### Finding the pressure that gives Zn4TeSe3 (P-43m) the wanted minimum optical phonon frequency

Question for this entry: at which pressure does the minimum optical phonon frequency of Zn4TeSe3 (P-43m) come to 47.8 cm⁻¹ (within 1.0 cm⁻¹)? I answer it with PBE runs in VASP 6.6.1. I can only run the calculations at 0, 2, 4 and 8 GPa.

Starting at 2 GPa, I get 64.4 cm⁻¹. That is too high, and one run does not tell me which way to go, so I made a second run at 8 GPa. It gives 48.2 cm⁻¹. Close enough to 47.8 cm⁻¹. Search done.